The aim is to find the biaxial strain in the (0001) plane giving Zn2AlInO5 (P6_3/mmc) a density of 5.60 g/cm³, accurate to 0.01 g/cm³. Each run is a PBEsol calculation in Quantum ESPRESSO 7.5. Any answer must be taken from the settings that can actually be run, which are -1, 0, +1 and +2 %.

The first run, at +1 %, gives 5.67 g/cm³. The current value is too high. It is known that stretching a crystal usually lowers its density, so +2 % is the sensible next step. The run at +2 % gives 5.60 g/cm³. That is close enough to the target of 5.60 g/cm³, and the search stops after two runs.